This search looks for the pressure at which the lattice parameter a of Co3Ni2Pd5 (P3m1) hits 2.6632 Å to within 0.0020 Å, using SevenNet-0 as implemented in SevenNet 0.13.0. The setup allows runs at 0, 2.5, 5 and 7.5 GPa and at nothing in between.

A first calculation at 0 GPa yields 2.6955 Å. Our last value was too high, and since pressure usually shortens the lattice parameters, we know where to look next. The run at 5 GPa gives 2.6730 Å. Drawing a straight line through the last two points puts the target near 7.2 GPa. So we go to 7.5 GPa, which gives 2.6631 Å. That is close enough to 2.6632 Å to count, so the search ends after three runs.